For AlGaIn2As4 (Cm), the question is which share of As replaced by P brings the volume per atom to 23.3 Å³, within 0.1 Å³. Runs with PBEsol in the unnamed code settle it. We are restricted to the settings 0, 25, 75 and 100 %, since these are the only ones for which calculations can be run.

A first calculation at 25 % yields 24.6 Å³.

Too high, then. To learn which way the value moves, a second run is made at 0 %, yielding 25.3 Å³.

A straight line through the last two points meets the target at about 71 %. The nearest available setting, 75 %, yields 23.3 Å³.

The result meets the target of 23.3 Å³ within the tolerance, which ends the search after three runs.